**Adjusting the biaxial strain in the (0001) plane to obtain a target volume per atom for NbN (NiAs type)**

Calculations with r2SCAN in the unnamed plane-wave code were used to establish the biaxial strain in the (0001) plane at which NbN (NiAs type) attained a volume per atom of 10.30 Å³, with a tolerance of 0.04 Å³. The grid of settings comprised -2.4, -1.2, 0, +1.2 and +2.4 % only.

The initial setting was 0 %, giving 10.65 Å³. Because stretching a crystal usually gives it more volume, and the result up to that point was too high, -1.2 % was chosen next. It gave 10.46 Å³. The straight line through the previous two runs crossed the target at about -2.2 %. At -2.4 %, the setting nearest to this, the value was 10.27 Å³. This lay close enough to the target of 10.30 Å³, and the search stopped after three runs.

For reference, the runs were collected in the table below, arranged in the sequence in which they were made.

```
strain (%)  volume per atom (Å³)
0                          10.65
-1.2                       10.46
-2.4                       10.27
```